### Screening point defects in crystals that contain aluminium for a target substitution energy

The aim is to identify which of 10 point defects in crystals that contain aluminium has a substitution energy of 1.13 eV, within 0.20 eV. The substitution energy is calculated for one candidate at a time, using PBE in VASP.

The change in volume per atom of each candidate is known from earlier calculations and is listed below.

| candidate | crystal structure | defect | change in volume (%) |
|---|---|---|---|
| ZnAl2 | P-3m1 | Ga-doped, −3% biaxial strain in the (0001) plane, cell of 27 atoms | -0.240 |
| AlGaCu2S4 | I-4 | Ge-doped, cell of 32 atoms | 1.439 |
| Al2Co | P2/m | Si-doped, cell of 24 atoms | -0.701 |
| TaAlPb2O6 | P4/mmm | N-doped, cell of 30 atoms | 0.308 |
| AlNi | CsCl type | Pt-doped, cell of 32 atoms | 1.462 |
| BaAlGe | P-6m2 | Zn-doped, +2.25% biaxial strain in the (0001) plane, cell of 24 atoms | -0.419 |
| TiTaAl6 | P4/mmm | Sc-doped, +1% biaxial strain in the (001) plane, cell of 32 atoms | 0.708 |
| Zr4AlCdC2 | P-6m2 | Zn-doped, −0.75% biaxial strain in the (0001) plane, cell of 32 atoms | -0.111 |
| Al3InN4 | Pm-3m | Pb-doped, cell of 32 atoms | 2.968 |
| Al5CuW2 | Cmmm | Ni-doped, +1.6% biaxial strain in the (110) plane, cell of 32 atoms | -0.199 |

Previous calculations on point defects in crystals that contain aluminium show a tendency for the substitution energy to be higher when the change in volume per atom is larger. This tendency informs the choice of the next candidate.

The first candidate is Ga-doped ZnAl2, whose substitution energy comes out as 0.15 eV.

Since the result falls short of the target, the next candidate should have a larger change in volume per atom. N-doped TaAlPb2O6, at 0.308 %, is selected and yields 4.97 eV.

From the last two results, a linear estimate indicates a change in volume per atom of approximately -0.129 %. The next candidate is therefore Zn-doped Zr4AlCdC2 (-0.111 %), with the result 0.68 eV.

After three runs, the workflow stops with no result in the required range. The selection rule, applied to the values computed so far, indicates a change in volume per atom between -0.111 % and 0.308 % for the wanted crystal. None of the candidates not yet computed lies in this range. The value closest to it is 0.68 eV, obtained for Zn-doped Zr4AlCdC2.